**Setting the mean nearest-neighbour distance of Hf3WO8 (P-4m2) by adjusting the share of Hf replaced by Zr**

The question is at which share of Hf replaced by Zr the mean nearest-neighbour distance of Hf3WO8 (P-4m2) reaches 2.096 Å, within 0.002 Å. I answered it with calculations using LDA in VASP. Keep in mind that calculations could only be done for 0, 33.3, 66.7 and 100 %.

The first run, at 33.3 %, gives 2.083 Å. The result falls short, but one point can't tell which way to move. At 0 %, the second run gives 2.074 Å.

The last two results, joined by a straight line, hit the target at roughly 81 %. So next is 66.7 %, giving 2.095 Å. That is within tolerance of the target, so the search stops here.